Out of 9 crystals that contain silicon, which has a minimum direct gap of 0.880 eV, within 0.100 eV? I computed candidates one after another with HSE06@PBE in GPAW 26.7.0. Relaxation was done separately, with PBEsol.

For all candidates the mean atomic mass is known already:

| candidate | structure | mean atomic mass (u) |
|---|---|---|
| Si7Ge9 | Pm | 53.1 |
| Si3Ge | Pmn2_1 | 39.2 |
| Cd2SiGeO6 | R3 | 42.2 |
| Mg6SiGe2 | Immm | 35.5 |
| ZrSiGeO6 | P2 | 32.0 |
| Si3Ge | P3m1 | 39.2 |
| Si2Ge3SnN8 | Imm2 | 36.1 |
| Zn4SiGeO8 | I-4 | 35.0 |
| SiGe3O8 | Cmmm | 31.2 |

For crystals that contain silicon, previous calculations show mean atomic mass and minimum direct gap mostly moving in opposite directions: a higher mean atomic mass, a smaller minimum direct gap. The choice follows from that.

First up: ZrSiGeO6, giving 6.464 eV. Above the target. A higher mean atomic mass is tried with Cd2SiGeO6 (42.2 u), which gives 3.763 eV. Joining the last two results by a straight line, the target falls at a mean atomic mass of about 53.1 u. Next is Si7Ge9, at 53.1 u: 0.850 eV. It matches 0.880 eV, which ends the search after three runs.